This section describes a search over 12 crystals that contain copper. The target is a minimum direct gap of 1.2 eV, with a tolerance of 0.1 eV, and each minimum direct gap is computed with HSE03 in the unnamed code, one candidate at a time. Before these calculations, the structures were relaxed with a different method, PBEsol.

The mean atomic mass is known beforehand for all candidates and is given in the following table.

| candidate | structure | mean atomic mass (u) |
|---|---|---|
| CuInS2 | P-4m2 | 61 |
| GaCuW2O8 | P2 | 52 |
| InCuSe2 | I-42d | 84 |
| NaCuH2O2 | C2 | 20 |
| Cu2IBr | P3m1 | 83 |
| ScAl2Cu3O6 | C2/m | 32 |
| Sc2CuAgS4 | I-4 | 49 |
| Cu2ICl | P3m1 | 72 |
| NaCuH2Se2 | C2 | 41 |
| ScIn2Cu3O6 | C2/m | 47 |
| ScGa2Cu3O6 | C2/m | 39 |
| NaCuH2S2 | C2 | 25 |

In crystals that contain copper, as earlier results show, the minimum direct gap mostly decreases as the mean atomic mass becomes higher. This served as our guide in the search. For ScIn2Cu3O6, the first candidate, the calculated minimum direct gap is 2.2 eV. Too high, so we move to a higher mean atomic mass. The candidate CuInS2 has 61 u and gives 0.9 eV. A straight-line estimate through the latest two results gives a mean atomic mass of about 58 u. Of the candidates not yet calculated, GaCuW2O8 lies nearest, at 52 u, and yields 1.3 eV. That matches the target of 1.2 eV, and the search stops after three runs.